To find the strain along [001] under uniaxial stress that brings the transverse strain of ZnS (zinc blende) to -0.4 % within 0.1 %, runs with PET-MAD-S 1.6 in UPET are made at several settings. Runs could be performed at -2, -1, +1 and +2 % and at no other settings.

Starting at -1 %, the value obtained is 0.4 %.

The value so far was too high. Since a crystal that is stretched in one direction usually shrinks across it, the next run moved to +2 %, which gave -0.7 %.

Drawing a straight line through the last two results puts the target near +1.2 %, so the next run is at +1 %, the closest setting available. It gives -0.4 %.

That result is within the tolerance, and no further runs were needed.